### Finding a target net spin moment per atom among crystals that contain copper

Goal: a net spin moment per atom of 1.087 μB, to within 0.040 μB. The candidates are 11 crystals that contain copper. r2SCAN calculations in VASP are run for one at a time. Structure relaxation was done separately, with PBEsol.

We start from earlier calculations. They give the following density of states near the Fermi level for the candidates.

| candidate | DOS within 0.2 eV of the Fermi level (states/eV per atom) |
|---|---|
| Co5Ni2Cu (P3m1) | 0.762 |
| CoCu4Pt (R-3m) | 0.427 |
| CoNi2Cu2 (I4/mmm) | 0.893 |
| Co2NiCu (P-6m2) | 0.853 |
| CoCu2Sn (P4mm) | 0.525 |
| CoCu4Ag (R-3m) | 0.338 |
| NiCu (P4/nmm) | 0.795 |
| Mg3CuS4 (P-6m2) | 0.139 |
| Sr2CuSbO6 (Fm-3m) | 0.309 |
| CoNiCu (Imm2) | 0.944 |
| NiCuPt (P3m1) | 0.820 |

A rule from earlier results applies to crystals that contain copper. Those with a higher density of states near the Fermi level mostly have a larger net spin moment per atom. So the density of states near the Fermi level guides the choice. The search begins with CoCu4Ag. It gives 0.334 μB. That is too low. So a crystal with a higher density of states near the Fermi level comes next: Co2NiCu, whose density of states near the Fermi level is 0.853 states/eV per atom. It gives 1.071 μB. This is within the tolerance. It is the crystal we were looking for.